The aim is to find the biaxial strain in the (001) plane at which the density of MgZn3O4 (Pmm2) reaches 4.985 g/cm³, within 0.004 g/cm³. Calculations with PBEsol in VASP are used. Results can be obtained for -3, -2, -1 and 0 %, but not for intermediate or other settings.

The run at -2 % comes first and gives 5.039 g/cm³.

The result so far is too high. The search continues on the side indicated by the fact that stretching a crystal usually lowers its density, with 0 % giving 4.985 g/cm³.

This satisfies the target within tolerance, and the search ends.